**On the thickness of a film with (101) faces at which TiH2 (I4/mmm) attains a set density of states near the Fermi level**

The thickness of a film with (101) faces is to be found at which TiH2 (I4/mmm) has a density of states near the Fermi level of 0.734 states/eV per atom, within 0.008 states/eV per atom. Calculations are done with LDA in VASP. Relaxation of the structures was done earlier, with PBE, a different method. The available settings are limited to 5.1, 7.6, 10.2 and 12.7 Å.

A first run at 10.2 Å gives 0.600 states/eV per atom. Too low. Since one run does not show which way to go, 12.7 Å is tried next and gives 0.577 states/eV per atom. Wrong direction. The next run is made at 7.6 Å, on the opposite side, and gives 0.602 states/eV per atom. The last step went the right way, but not far enough. Further on, 5.1 Å gives 0.738 states/eV per atom. With this, the target of 0.734 states/eV per atom is matched within the tolerance. The search ends here.

The runs are collected in the following table, in the order in which they were carried out.

| thickness (Å) | DOS within 0.2 eV of the Fermi level (states/eV per atom) |
|---|---|
| 10.2 | 0.600 |
| 12.7 | 0.577 |
| 7.6 | 0.602 |
| 5.1 | 0.738 |